Which of 9 sheets that contain tellurium reaches an energy above the bulk of 0.379 J/m², within 0.005 J/m²? To answer this, I computed the energy above the bulk of one candidate at a time with r2SCAN+rVV10 in VASP. Earlier calculations provide the mean nearest-neighbour distance for each of the candidates. These values are collected in the table below.

```
candidate             form  mean nearest-neighbour distance (Å)
GeSb2Te3Se    single layer                               2.8934
ReTeS         single layer                               2.5017
SnSb2Te4      single layer                               3.0558
Sb4Te3Se3     single layer                               2.8656
Ge2Sb4Te5Se3      2 layers                               2.8867
Ti2Te2C           3 layers                               2.3798
WTe2              4 layers                               2.7261
MoTeSe            3 layers                               2.6022
BiSbTe2S      single layer                               2.9718
```

Earlier results for sheets that contain tellurium show that those with a larger mean nearest-neighbour distance mostly have a lower energy above the bulk. I used this trend to guide the choice of candidates.

The first candidate was GeSb2Te3Se, for which I obtained an energy above the bulk of 0.331 J/m².

Since the result is below the target, the next candidate was WTe2, with a smaller mean nearest-neighbour distance of 2.7261 Å. This gave 0.381 J/m².

I find that WTe2 satisfies the target with 0.381 J/m², reached after two runs in total.